### Finding the strain along the line at right angles to a shortest lattice vector under uniaxial stress at which NbWTe4 (single layer) reaches a set mean nearest-neighbour distance

This search concerns NbWTe4 (single layer): which strain along the line at right angles to a shortest lattice vector under uniaxial stress gives a mean nearest-neighbour distance of 2.7253 Å, within 0.0004 Å? Each run is a PBEsol calculation in GPAW. We can only run the calculations at 0, +0.75, +1.5 and +3 %.

We start at 0 % and get 2.7243 Å. The current value is too low. From physics, stretching a crystal usually moves its atoms apart. That points us to +0.75 %, and the run gives 2.7265 Å. The search stops here. The results for 0 % and +0.75 %, adjacent settings, enclose the target of 2.7253 Å, but neither is close enough. We record 0 %, with 2.7243 Å, as the closest, and estimate by linear interpolation that the target would be reached at about +0.34 %.